Question: which of 10 crystals of the CsCl type has a minimum direct gap of 2.653 eV, within 0.100 eV? The minimum direct gap is calculated for one candidate at a time, with G0W0@PBE in ABINIT. The crystal structures were relaxed beforehand with PBEsol.

Listed below is the mean atomic mass of every candidate, known in advance.

```
candidate	mean atomic mass (u)
CsCl	84
RbBr	83
RbCl	60
CsBr	106
KBr	60
TlI	166
CsF	76
CsI	130
CsH	67
KCl	37
```

For crystals of the CsCl type, earlier results link a higher mean atomic mass with a smaller minimum direct gap in most cases. Candidates are picked with this in mind.

Beginning with RbBr gives 6.660 eV. To bring the value down, CsI is chosen (mean atomic mass 130 u, higher). Result: 5.898 eV. Since the value is too high, a crystal with a higher mean atomic mass is chosen next. This is TlI, with 166 u, and it gives 2.718 eV. That matches. Search done after three runs.